Screening crystals that contain nitrogen for a target elastic constant C11

Among 9 crystals that contain nitrogen, we look for an elastic constant C11 of 306 GPa. Anything within 10 GPa will do. The elastic constant C11 comes from PBEsol calculations in VASP, done for one candidate after another.

We already know the formation energy of every candidate from earlier calculations. Here they are.

```
candidate   structure  formation energy (eV/atom)
Al2GaAsN2       I-4m2                      -0.564
Hf2SiN4        spinel                      -1.416
GaBPN            P3m1                      -0.485
Al2PN           P-4m2                      -0.761
Fe3NiN          Pm-3m                      -0.116
Si3GeSn2N8        R3m                      -0.500
NbN            I4_1md                      -1.349
GaIn3N4         P-4m2                      -0.135
In3SbN2         I-4m2                       0.190
```

We can use a trend seen in crystals that contain nitrogen. Those with a higher formation energy mostly have a lower elastic constant C11.

Candidate one is Al2GaAsN2, with a result of 195 GPa. To bring the value up, the next candidate has a lower formation energy: Al2PN (-0.761 eV/atom). The result is 197 GPa. Since the value is too low, a crystal with a lower formation energy is chosen next. This is NbN, with -1.349 eV/atom, and it gives 723 GPa. So far, nothing fits. Our rule, applied to the results, narrows the formation energy to the range from -1.349 eV/atom to -0.761 eV/atom. We have no untried crystal in that range. The best we found was Al2PN, at 197 GPa.